**The pressure at which AlGa2InSb4 (Cm) attains a given band gap**

The question is at which pressure the band gap of AlGa2InSb4 (Cm) reaches 0.17 eV, within 0.02 eV. Calculations with PBEsol in GPAW answer it. Runs could be performed at 0, 3, 4.5 and 6 GPa and at no other settings.

At 0 GPa, the first run yields 0.00 eV.

The first run, at the extreme end of the available settings, gives a value below the target, so only the settings on one side remain. The next is 3 GPa, which gives 0.16 eV.

This is close enough to the target, and two runs suffice.